**The uniaxial stress of TiRh (P4/mmm) as a function of strain along [001] under uniaxial stress**

In this example, runs with r2SCAN in GPAW are made at different settings of strain along [001] under uniaxial stress until the uniaxial stress of TiRh (P4/mmm) lies within 0.40 GPa of 5.40 GPa. The admissible settings are -3, -1.5, +1.5 and +3 %, and no values between them are computed.

We begin at -1.5 %, which yields -1.13 GPa. So far the value is too low. It is known that more stretching needs more tensile stress. The search therefore moves to +3 %, with the result 5.19 GPa. The result lies within the tolerance of the target value, and the search stops after two runs.